The question was which of 11 crystals of space group P3m1 had a maximum zone-centre phonon frequency without LO shift of 353.0 cm⁻¹, within 20.0 cm⁻¹. We calculated the maximum zone-centre phonon frequency without LO shift one candidate at a time, with PBEsol in GPAW. Here is the bulk modulus for each candidate, as known from earlier calculations.

| candidate | bulk modulus (GPa) |
|---|---|
| YAlO3 | 101 |
| Al2GaNi2 | 150 |
| LiCrPBr | 54 |
| MgZn2BeTe4 | 48 |
| Si3SnC4 | 193 |
| Zn3Te2Se | 53 |
| Ca2SbCl | 30 |
| Hg4Se3S | 53 |
| TaWC | 300 |
| Ge2SnS3 | 52 |
| AlInBiP | 53 |

Among crystals of space group P3m1, earlier results showed a higher bulk modulus mostly going with a higher maximum zone-centre phonon frequency without LO shift, and that guided which candidate we picked.

We started with Zn3Te2Se, which gave 217.2 cm⁻¹. The value was too low. Next came YAlO3, a crystal with a higher bulk modulus (101 GPa), and it gave 730.3 cm⁻¹. The linear estimate from the last two results gave a bulk modulus of about 66 GPa for the target. Nearest among the rest was LiCrPBr, at 54 GPa, with a result of 363.2 cm⁻¹. That result met the target, and we were done after three runs.